Among 11 crystals that contain silicon, one with a minimum direct gap of 2.137 eV, within 0.200 eV, is sought. Calculations with HSE06 in the unnamed code are run one candidate at a time. All structures come from an earlier relaxation with PBE.

The mean atomic mass is known for all candidates. It is listed below.

| candidate | mean atomic mass (u) |
|---|---|
| HfSi6C7 (R3m) | 30.79 |
| SiO2 (P3_121) | 20.03 |
| Si9Sn (I-4m2) | 37.15 |
| Si9Ge (I-4m2) | 32.54 |
| HfSiC2 (P6_3mc) | 57.65 |
| MgSiN2 (I-42d) | 20.10 |
| Si4SnC5 (R3m) | 29.11 |
| ScInSi2O7 (C2) | 29.81 |
| Ti2SiPbO6 (P4/mmm) | 42.70 |
| Si4SnC5 (I-4m2) | 29.11 |
| Si6GeSn (P-42m) | 44.98 |

Earlier results for crystals that contain silicon show a trend. Those with a higher mean atomic mass mostly have a smaller minimum direct gap. We use this to guide the choice.

First, Si9Ge is calculated. The result is 1.105 eV.

The result is below the target. The next choice is Si4SnC5 (R3m), with a lower mean atomic mass of 29.11 u. It gives 3.387 eV.

A straight line through the last two results puts the target at a mean atomic mass of about 30.99 u. Of the candidates left, HfSi6C7 comes nearest, with 30.79 u. It gives 2.041 eV.

This matches the target of 2.137 eV. The search stops with this crystal.